# Among crystals of space group Pm: a crystal with a specified density

The aim is to find, among 12 crystals of space group Pm, one with a density of 7.2 g/cm³, to within 0.2 g/cm³. The density is calculated with PBE+D3(BJ) in GPAW 26.7.0, one candidate at a time.

The candidates are listed below with their mean atomic mass, which is already known.

| candidate | mean atomic mass (u) |
|---|---|
| Ga8Te3Se3S2 | 78 |
| W3MoTe4Se4 | 123 |
| ZrVAs2Cl2 | 60 |
| Hf4Te3S5 | 105 |
| Sb4SeS3I4 | 97 |
| BiSb3Te4Se2 | 124 |
| HfWMo2Te8 | 131 |
| PdPtTe2SeS | 111 |
| HfSnTe2Se2 | 118 |
| Mo4SeS7 | 57 |
| Mo4TeSe7 | 89 |
| ReW2MoTe8 | 139 |

Earlier results suggest that, within crystals of space group Pm, the density is mostly higher where the mean atomic mass is higher. This informs the next choice.

A first calculation, for HfWMo2Te8, gives 8.8 g/cm³. Above target. Next is Hf4Te3S5, whose mean atomic mass is lower, at 105 u. It returns 7.1 g/cm³. The result is close enough to the target, and the search among crystals stops here.